Share of Fe replaced by Co as a control parameter for the lattice parameter a of FeMoB (P-62m)

Calculations at the PBEsol level with GPAW were used to find the share of Fe replaced by Co for which the lattice parameter a of FeMoB (P-62m) equals 5.88 Å to within 0.01 Å. No runs are possible at settings other than 0, 33.3, 66.7 and 100 %.

The first calculation, performed at 100 %, yielded 5.71 Å. The first run was performed at an end of the range of settings and fell short of the target. The remaining candidates therefore lay on one side only, and the calculation was repeated with 66.7 %, giving 5.76 Å. A further step in the same direction was taken to 33.3 %, because the previous one had fallen short. This gave 5.81 Å. As the target had not yet been reached, the setting was moved further to 0 %, where 5.88 Å was obtained. This result agrees with the target within the tolerance, so that no further runs were required.